Our aim is to find the biaxial strain in the (0001) plane at which Zn5Se4S (R3m) has a density of 5.08 g/cm³, within 0.01 g/cm³. To this end we carry out a series of PBEsol calculations in VASP 6.6.1. Here the choice is limited: a run can be performed at -0.5, 0, +0.5 and +1 %, and at no other setting.

At 0 %, the first calculation gives a value of 5.15 g/cm³.
We know that stretching a crystal usually lowers its density. With the current value too high, this points us toward +0.5 %, and the run there gives 5.12 g/cm³.
A straight line through the last two runs reaches the target at about +1.17 %. The nearest available setting is +1 %, which gives 5.08 g/cm³.
That falls within the tolerance, so no further runs are needed, and the search is complete after three runs.